Finding the biaxial strain in the (001) plane that gives MgScS2I (I-4m2) a chosen band gap

For MgScS2I (I-4m2), we look for the biaxial strain in the (001) plane that gives a band gap of 2.40 eV (within 0.01 eV). Calculations with r2SCAN in VASP will tell us. The answer must come from the settings we can actually run. Those are -1.5, -0.75, 0, +0.75 and +1.5 %, and only those.

The first run is at 0 %. It gives 2.42 eV. The value is above the target. With a single point we cannot yet see the direction. We try +1.5 %. The result is 2.37 eV. From a straight line through the last two results, we expect the target near +0.60 %. The nearest setting on offer is +0.75 %. There we get 2.40 eV. The result lies within the tolerance. The search is over after three runs.

For reference, the next table repeats each run from the text above, in the sequence in which the runs were carried out.

```
strain (%)	band gap (eV)
0	2.42
1.5	2.37
0.75	2.40
```